This search concerns AlAs (zinc blende): which pressure brings its density to 4.050 g/cm³, within 0.010 g/cm³? Each run is a calculation with GFN1-xTB in tblite. Calculations are possible at 0, 1.5, 3, 4.5 and 6 GPa and at no other settings.

At 0 GPa, the first calculation yields 3.901 g/cm³. The value obtained is too low. Physically, pressure raises the density. The search accordingly proceeds to 1.5 GPa, with a result of 3.980 g/cm³. Drawing a straight line through the last two results places the target at about 2.8 GPa. The run is made at 3 GPa, the nearest setting, and gives 4.056 g/cm³. This is within the tolerance, and the search ends here.